For SiGeSn2 (Pmm2), the biaxial strain in the (001) plane yielding a volume per atom of 28.463 Å³ to within 0.070 Å³ is sought. PBEsol calculations with GPAW are used for this purpose. Calculations were restricted to -1.5, 0, +1.5 and +3 %.

A value of 27.581 Å³ results from the initial calculation at 0 %. The value obtained so far was too low. Since stretching a crystal usually gives it more volume, the search was moved to +1.5 %, where 28.020 Å³ was obtained. Linear estimation based on the last two runs gives a setting of about +3.0 %. The run at +3 %, the closest available, results in 28.434 Å³. This result is within the tolerance, so the search was concluded.